### Setting the density of Tl2HgSiSe4 (I-42m) with the pressure: a worked example

Here is our question. At which pressure does the density of Tl2HgSiSe4 (I-42m) reach 7.6 g/cm³, within 0.1 g/cm³? We answer it with PBEsol calculations in the unnamed plane-wave code. Keep in mind that only a few settings are available. They are -2, -1, 0, 0.9, 2.1, 4.5, 9, 15, 22.5 and 30 GPa.

At -2 GPa, the first calculation yields 7.0 g/cm³. The current value is too low. Here the physics helps, since pressure raises the density. The next setting is therefore -1 GPa. It gives 7.3 g/cm³. From the last two runs, a linear estimate gives about 0.00 GPa. The nearest available setting is 0 GPa. It yields 7.6 g/cm³. This is within the tolerance. So the search stops here.